The pressure at which the minimum direct gap of SrSiO3 (cubic perovskite) equals 4.220 eV, to within 0.040 eV, is found by calculations in VASP with SG4. Admissible settings: 0, 5, 10 and 15 GPa. No intermediate values can be computed.

The search begins at 0 GPa, where the value is 3.586 eV.

The first run lies at a limit of the range, and its result is too low. Only one direction is left. The run at 10 GPa gives 4.195 eV.

The tolerance is met, so no further run is needed.